Selecting from crystals that contain nickel by Debye temperature

The question is which of 10 crystals that contain nickel reaches a Debye temperature of 209.02 K, with a tolerance of 10.00 K. Candidates are calculated individually with PET-OMat-S in UPET.

The table lists the mean nearest-neighbour distance of each candidate, taken from earlier calculations.

| candidate | mean nearest-neighbour distance (Å) |
|---|---|
| NiRhRu2 (Pmmm) | 2.5551 |
| AlNiCu2 (Cmmm) | 2.5466 |
| MnNi4Pt2Ru (Pmm2) | 2.5718 |
| Zn2CdNi (P4/mmm) | 2.6146 |
| Al8CoNi4Rh (P2/m) | 2.4418 |
| Ni2CuAu3Sn2 (Amm2) | 2.6219 |
| Li4NiHg2Sn (R3m) | 2.6549 |
| Co2NiRuSi8 (P2/m) | 2.3367 |
| Al4NiPtIrRu (Pmmm) | 2.5633 |
| LaIn2Ni (Cmmm) | 2.7792 |

The candidates are crystals that contain nickel. For such crystals that contain nickel, earlier results link a larger mean nearest-neighbour distance with a lower Debye temperature in most cases. The choice relies on this link. The search starts with MnNi4Pt2Ru, which gives 366.43 K. The result is too high, so the next candidate has a larger mean nearest-neighbour distance: Li4NiHg2Sn, at 2.6549 Å. It gives 210.15 K. With this result the target of 209.02 K is met, and the search stops after two runs.